Finding the share of Ge replaced by Si that gives LaNi2Ge2 (Fmmm) a target lattice parameter a

For LaNi2Ge2 (Fmmm), the lattice parameter a should come to 5.834 Å, within 0.005 Å. Calculations with PBEsol in VASP determine the share of Ge replaced by Si needed. Calculations are available only at the following settings: 0, 25, 50, 75 and 100 %.

Starting at 0 %, the run gives 5.860 Å. Starting at an extreme setting gave a value above the target. The remaining candidates therefore all lie on one side, and 25 % is tried next. The result is 5.837 Å. Here the result meets the tolerance, and the search ends.